Which of 13 crystals that contain zinc has an effective electron mass of 0.075 mₑ, within 0.010 mₑ? The effective electron mass is calculated with HSE06 in the unnamed code, one candidate at a time.

Earlier calculations give the minimum direct gap of each candidate, listed in the table below.

```
candidate	structure	minimum direct gap (eV)
Zn2SeS	P-4m2	2.7
Zn2HgS3	P1	1.9
ZnInAsSe	R3m	0.9
Zn2AlAgTe4	I-42m	2.0
ScZnCuSe3	Cm	2.3
Zn2AlAuTe4	I-42m	1.6
SrZn2O3	Cmmm	2.8
ZnInCuSe3	Cm	1.0
ZnAu2SnSe3S	Cm	0.5
Zn3Cd2SeS4	I-4m2	2.3
ZnSnAsP	R3m	0.6
Zn2GaAgTe4	I-42m	1.6
TiZnCu2Se2S2	Fmm2	1.6
```

Among crystals that contain zinc, a larger minimum direct gap mostly goes with a larger effective electron mass, according to earlier results. This helps us choose the next candidate.

Starting with Zn2SeS, we find an effective electron mass of 0.165 mₑ. Too high. We therefore choose ScZnCuSe3, whose minimum direct gap is smaller (2.3 eV), and find 0.332 mₑ. Here the guide fails, since ScZnCuSe3 moved away from the target. The minimum direct gap is only part of the story, so we keep searching. Since the value is too high, we look for a smaller minimum direct gap. Zn2AlAuTe4, at 1.6 eV, gives 0.105 mₑ. Since the value is too high, we look for a smaller minimum direct gap. ZnInCuSe3, at 1.0 eV, gives 0.102 mₑ. The result is above the target. The next candidate should have a smaller minimum direct gap, so we take ZnInAsSe (0.9 eV) and obtain 0.074 mₑ. The result fits the target of 0.075 mₑ, so this is the crystal we wanted. In all, the search took five runs.